Find the share of Ca replaced by Sr that brings the density of Ca3SbN (Pm-3m) to 4.9 g/cm³ within 0.1 g/cm³. Calculations use PBEsol in Quantum ESPRESSO 7.5. We may carry out runs at 0, 33.3, 66.7 and 100 % and at no intermediate or additional settings.

Run 1 at 0 %: 3.8 g/cm³. Since the first run was already at an end of the range and came out too low, all remaining settings lie on one side. 33.3 % is next and gives 4.2 g/cm³.

Linearly, the target would lie at about 92 %. The closest setting available is 100 %. It gives 4.9 g/cm³. This falls within the tolerance, which ends the search.